What share of S replaced by Se brings the lattice parameter a of PbS (rock salt) to 6.0903 Å, within 0.0100 Å? This was settled by calculations with PBE, using CP2K. Calculations are restricted to the settings 0, 25, 50, 75 and 100 %, and no others can be run.

A first run was made at 50 % and gave 6.1429 Å. Too high a value was obtained, and one run does not show which way to go. A second run at 100 % gave 6.2398 Å. A linear estimate from the last two runs puts the target at about 23 %, so the nearest setting available, 25 %, was used next. It gave 6.0910 Å. With this result the target of 6.0903 Å is reached within the tolerance, and the search was ended after three runs.